### Target mean nearest-neighbour distance of AlCuAg (P3m1) via control of shear strain between [1-100] and [11-20]

The question is at which shear strain between [1-100] and [11-20] the mean nearest-neighbour distance of AlCuAg (P3m1) equals 2.695 Å, to within 0.001 Å. It is answered by EAM calculations carried out in LAMMPS. Runs are available only at the following settings: 0, +2.25, +4.5 and +6.75 %.

The initial calculation at 0 % yields 2.716 Å. First run: boundary setting, value too high. Consequently only one direction is open. The next run, with +2.25 %, returns 2.709 Å. Assuming a linear dependence between the last two runs gives +6.8 %. The closest setting available, +6.75 %, yields 2.695 Å. This meets the target within the tolerance, which concludes the search.